# Selecting among crystals of space group P4mm by density

Which of 9 crystals of space group P4mm has a density of 5.2 g/cm³, within 0.1 g/cm³? To answer this, the density is calculated for one candidate at a time with r2SCAN+rVV10 in the unnamed plane-wave code.

Known values of mean atomic mass for the candidates are as follows.

| candidate | mean atomic mass (u) |
|---|---|
| MgZnSn2O4 | 48.89 |
| Ca2GeSnF8 | 35.29 |
| Sr2ZrTiO6 | 41.03 |
| CdSnSe2 | 97.27 |
| ZnPdRuPb | 120.02 |
| Ba2TiSnO6 | 53.72 |
| CdPbSe2 | 119.39 |
| CaZnSn2O4 | 50.86 |
| CdGeSe2 | 85.75 |

Earlier results for crystals of space group P4mm show that those with a higher mean atomic mass mostly have a higher density. This trend, which holds for crystals of space group P4mm, guides the choice of candidates. The first calculation, for ZnPdRuPb, yields 12.4 g/cm³. This is too high, so the next candidate has a lower mean atomic mass: Ca2GeSnF8, with 35.29 u. It gives 4.3 g/cm³. A linear estimate based on the last two results puts the required mean atomic mass at about 44.70 u. The nearest candidate left is Sr2ZrTiO6, with 41.03 u, and the calculation gives 5.2 g/cm³. This is the crystal sought, as its value is close enough to 5.2 g/cm³.